The question here is which of 10 crystals that contain lithium has a band gap of 2.589 eV, to within 0.200 eV. I calculated the band gap of the candidates one after another with mTASK, using VASP 6.6.1. For the geometries, I used structures relaxed beforehand with a different method, r2SCAN.

I list below the mean atomic mass of each candidate, which is known in advance.

```
candidate          mean atomic mass (u)
LiTaO2 (P6_3/mmc)                 54.97
LiTa2AgSe6 (R3)                   95.05
LiZrAlPd (F-43m)                  57.89
Li2PbF6 (P321)                    37.23
LiTa2AgS6 (R3)                    66.91
LiTiAlPd (F-43m)                  47.05
LiHfAlPd (F-43m)                  79.71
Li2PtH6 (Fm-3m)                   23.89
Li2TaBiO6 (R3)                    49.98
LiTa2AgO6 (R3)                    57.27
```

For crystals that contain lithium, previous results indicate that the band gap is mostly smaller when the mean atomic mass is higher. This guided my selection.

I started the search with LiHfAlPd, whose band gap came out as 1.357 eV.

This is too low, so I turned to a crystal with a lower mean atomic mass: LiTa2AgS6, whose mean atomic mass is 66.91 u. It gave 1.246 eV.

For LiTa2AgS6 the value moved away from the target rather than toward it. The mean atomic mass therefore does not account for everything, but I kept using it as a guide. Since the result is below the target, the next candidate was Li2TaBiO6, with a lower mean atomic mass of 49.98 u. This gave 2.469 eV.

The crystal thus meets the criterion, and the search was complete after three runs.